Calculations with HSE03 in VASP 6.6.1, done for one candidate at a time, are used to find which of 11 crystals that contain sulfur has a band gap of 2.2 eV, within 0.1 eV. With PBEsol, the crystal structures had been relaxed prior to the calculations reported here.

For each candidate, the table gives the known mean atomic mass.

\begin{tabular}{lrr}
\hline
candidate & structure & mean atomic mass (u) \\
\hline
Cd4Se3S & P3m1 & 89.83 \\
ZnCd2S3 & P3m1 & 64.40 \\
Mg3SO2 & P-3m1 & 22.83 \\
Hg2SeS & P-4m2 & 128.05 \\
Ge2TeS & Cm & 76.23 \\
Cd2SeS & P3m1 & 83.96 \\
Hg2SeS & P3m1 & 128.05 \\
Ga2CdS4 & I-4 & 54.30 \\
In2CS & P3m1 & 68.43 \\
Zn2SeS & P3m1 & 60.45 \\
Eu2TeS & P4/mmm & 115.90 \\
\hline
\end{tabular}

In earlier results for crystals that contain sulfur, those with a higher mean atomic mass were mostly the ones with a smaller band gap. This is used to pick the next candidate.

1. Starting with Zn2SeS, the calculation gives 2.5 eV.
2. Since the result is too high, the next candidate has a higher mean atomic mass. In2CS, with 68.43 u, gives 0.3 eV.
3. Linear estimate from the last two results: a mean atomic mass of about 61.54 u. Nearest among those left is ZnCd2S3 with 64.40 u. Its result is 2.2 eV.

Since the result falls within the tolerance of the target, this crystal is the answer and the search ends.